### Matching a required defect formation energy within a set of tellurium vacancies in crystals that contain tellurium

Which of 9 tellurium vacancies in crystals that contain tellurium has a defect formation energy of 1.323 eV, within 0.020 eV? This was determined by calculating the defect formation energy of one candidate at a time in VASP with LDA. Earlier calculations provide maximum shift of a host atom for all candidates, as summarised below.

```
candidate	crystal structure	defect	max. shift of a host atom (Å)
GaAuTe2	P3m1	Te vacancy (next to 1 Au and 3 Ga), cell of 35 atoms	0.81
Cd3TeS2	P3m1	Te vacancy, −3% biaxial strain in the (0001) plane, cell of 23 atoms	0.65
MgTe	zinc blende	Te vacancy, cell of 31 atoms	0.41
PdTeSe	P3m1	Te vacancy, cell of 26 atoms	0.09
Sb4Te3S3	C2/m	Te vacancy (3-fold site), cell of 29 atoms	0.45
ScSnSbTe4	–	Te vacancy (next to 3 Sb), sheet, cell of 27 atoms	0.18
BiSb3Te6	–	Te vacancy (site 6 of 6), sheet, cell of 19 atoms	0.22
PdPTe	Cm	Te vacancy, cell of 23 atoms	0.23
GeBiSbTe4	–	Te vacancy (next to 3 Bi and 3 Ge), sheet, cell of 27 atoms	0.21
```

Among tellurium vacancies in crystals that contain tellurium, defect formation energy mostly falls as maximum shift of a host atom rises according to earlier results. This trend was used to pick the next candidate.

The Te vacancy in PdTeSe was calculated first and gives 2.005 eV. As the result is above the target, the Te vacancy in Cd3TeS2 was chosen next for its larger maximum shift of a host atom (0.65 Å). This gives 1.159 eV. To bring the result up, the Te vacancy in Sb4Te3S3 was tried, having a smaller maximum shift of a host atom of 0.45 Å. It gives 1.331 eV. This crystal is thus the one that was sought, found after three runs.